### Which of the crystals that contain tin has the wanted band gap

Among 13 crystals that contain tin, we look for one with a band gap of 1.70 eV ± 0.20 eV. Candidates are calculated one by one with MS2 in VASP. The geometries come from a prior relaxation with r2SCAN+rVV10. The table lists the known mean atomic mass of each candidate.

| candidate | structure | mean atomic mass (u) |
|---|---|---|
| SiSnPbC | R3m | 92 |
| TaSnPbC | R3m | 130 |
| Sn4TeSe2S | Pm | 99 |
| SnSeS | Pm | 77 |
| Sr2GeSnF8 | P4mm | 43 |
| GeSnSeS | P2_1/m | 76 |
| Ca2GeSnF8 | P4mm | 35 |
| GeSnPb2F8 | P4mm | 63 |
| Ge2SnSb2Te6 | R3m | 116 |
| NbSn2BiO6 | R3 | 64 |
| SnSe | Pnma | 99 |
| Ge2SnSb2S6 | R3m | 64 |
| Ge2SnSb2Se6 | R3m | 89 |

The choice uses a trend from earlier results for crystals that contain tin: where the mean atomic mass is higher, the band gap is mostly smaller. Starting with GeSnSeS, the calculation gives 0.89 eV. To raise the result, the next crystal has a lower mean atomic mass: GeSnPb2F8, 63 u, giving 3.43 eV. Since the value is too high, the next candidate has a higher mean atomic mass: NbSn2BiO6, with 64 u. Result: 1.79 eV. This is the crystal sought, and the search stops here after three runs.